### Determination of the biaxial strain in the (0001) plane at which MgGaInO4 (R3m) attains a specified minimum direct gap

This entry documents a search for the biaxial strain in the (0001) plane at which MgGaInO4 (R3m) attains a minimum direct gap of 2.07 eV (tolerance 0.01 eV), using optB88-vdW in CP2K. The search is restricted to the computed settings, namely -1.6, -0.8, 0, +0.8 and +1.6 %.

At +1.6 %, the initial calculation yields 1.85 eV. A value that is too low at the outermost setting leaves only one direction open. This was the outcome of the first run, and the search continued with +0.8 %, which gave 1.90 eV.

A linear estimate from the last two results places the target near -1.92 %. The closest setting, -1.6 %, gives 2.06 eV. The target is reached at -1.6 %, where the result is 2.06 eV, after three runs.